Target: a density of 6.02 g/cm³, within 0.08 g/cm³. The candidates are 10 crystals of space group C2/m. Their density is calculated one by one with LDA in CP2K. The table below gives the known mean atomic mass of each candidate.

```
candidate,mean atomic mass (u)
La2YCu3O6,54.4
BiI,167.9
ZrGe3O8,36.4
Bi2Sb2Te3Se3,128.1
Na3InCo2O6,33.1
Al2O3,20.4
Sc2AlGaN4,30.3
In2Ge2O7,44.3
CrPTe3,93.2
Sc2AlInN4,36.0
```

The candidates are crystals of space group C2/m. For such crystals of space group C2/m, earlier results link a higher mean atomic mass with a higher density in most cases. The choice relies on this link. The search starts with Sc2AlInN4. The result is 5.64 g/cm³. The result is below the target. So a crystal with a higher mean atomic mass comes next: La2YCu3O6, at 54.4 u. It yields 5.47 g/cm³. The value for La2YCu3O6 lies further off than before. Other things besides the mean atomic mass matter. The search proceeds. Because the result is too low, CrPTe3 is calculated next. Its mean atomic mass of 93.2 u is higher, and it yields 5.97 g/cm³. That is the crystal looked for. No further candidates are needed.